This section asks which of 14 crystals that contain zinc reaches a band gap of 1.94 eV, to within 0.10 eV. Candidates are calculated one by one with r2SCAN in VASP. The structures were not relaxed at the level used here. They were relaxed beforehand with PBE. The table below gives the known mean atomic mass for every candidate.

| candidate | structure | mean atomic mass (u) |
|---|---|---|
| HgZnTe2 | P-4m2 | 130 |
| ZnCO3 | R-3c | 25 |
| Y2ZnSe4 | spinel | 80 |
| ZnHg4Te5 | I-4m2 | 151 |
| MgZnCd2Te4 | Cm | 103 |
| Zn2HgSn3P6 | P-4m2 | 73 |
| Mg2ZnO3 | Immm | 27 |
| MgZn | CsCl type | 45 |
| Zn2Cd3SeS4 | R3m | 68 |
| Mg3Zn3Cd2O8 | P3m1 | 39 |
| MgZn2O3 | Cc | 34 |
| CaZnPI | R3m | 66 |
| Zn2GeSnO6 | Ima2 | 42 |
| MgZn4S5 | R3m | 45 |

Earlier results for crystals that contain zinc point to a relation between mean atomic mass and band gap. A higher mean atomic mass mostly comes with a smaller band gap. The search is guided by this relation.

The first calculation is for Mg2ZnO3. It yields a band gap of 3.37 eV. Since the result lies above the target, a crystal with a higher mean atomic mass is taken next: Zn2Cd3SeS4, at 68 u, which gives 1.06 eV. A result that is too low calls for a lower mean atomic mass. The candidate Mg3Zn3Cd2O8 has 39 u. It yields 1.06 eV. Being below the target, this calls for a candidate with a lower mean atomic mass. MgZn2O3, at 34 u, gives 1.94 eV. The result meets the target of 1.94 eV within the tolerance. This crystal is the one sought, and the search ends after four runs.